Locating the pressure at which MgTiO3 (R-3) attains a required Young's modulus

We sought the pressure at which the Young's modulus of MgTiO3 (R-3) reaches 237 GPa, within 1 GPa, using PBEsol calculations in VASP. Runs are available at 0, 2.5, 5 and 7.5 GPa and at no other settings.

The first run, at 0 GPa, gives 230 GPa. An undershoot at the very first run, which used the outermost setting, leaves a single direction open. Moving one step in that direction, to 5 GPa, gives 244 GPa. A linear estimate based on the last two points places the target near 2.5 GPa. We therefore ran at 2.5 GPa, the closest setting available, and obtained 237 GPa. As this falls within the tolerance, the search stops, having taken three runs in total.

The following table gives every run mentioned above, in the sequence in which the runs were carried out.

| pressure (GPa) | Young's modulus (GPa) |
|---|---|
| 0 | 230 |
| 5 | 244 |
| 2.5 | 237 |